The search seeks, among 10 crystals of space group P6_3/mmc, one with a band gap of 3.11 eV to within 0.20 eV, calculating each candidate in turn with HSE06 in VASP 6.6.1. Before these calculations, the structures were relaxed with PBEsol. The table lists the known mean atomic mass of every candidate.

| candidate | mean atomic mass (u) |
|---|---|
| SrBrF | 62.17 |
| AlInO3 | 37.96 |
| ZnS | 48.72 |
| TiO2 | 26.62 |
| CaAuAs | 103.99 |
| Ba3BPO3 | 62.72 |
| Na3Sb | 47.68 |
| YAuO2 | 79.47 |
| NaAuS | 84.01 |
| BaAuP | 121.76 |

Among crystals of space group P6_3/mmc, a higher mean atomic mass has mostly gone with a smaller band gap in earlier results. The choice of candidates follows this rule. For CaAuAs, the first candidate, the band gap comes out as 0.00 eV. To raise the result, SrBrF, with a lower mean atomic mass of 62.17 u, is calculated next: 6.31 eV. A straight line through the last two results puts the target at a mean atomic mass of about 83.38 u. Of those left, NaAuS comes nearest (84.01 u) and gives 0.00 eV. From the last two results, a linear estimate gives a mean atomic mass of about 73.25 u. The closest candidate left is YAuO2 (79.47 u), which gives 3.65 eV. No untried candidate has a mean atomic mass between 79.47 u and 84.01 u, the interval in which the sought crystal is expected to lie according to the results so far and the rule guiding the search. The search therefore closed with YAuO2 as the closest case, at 3.65 eV.